At which strain along [100] under uniaxial stress does the volume per atom of Co3Pd (Imm2) come to 12.14 Å³? The tolerance is 0.01 Å³. To answer this, I ran SevenNet-0 calculations in SevenNet. Runs are possible only at the following settings: -3, -2, -1 and 0 %.

The first run, at 0 %, gives 12.23 Å³.
So far the result is too high. Since stretching a crystal usually gives it more volume, the next setting should be -2 %. The run with -2 % gives 12.14 Å³.
The result matches 12.14 Å³ within the tolerance. So the search stops after two runs.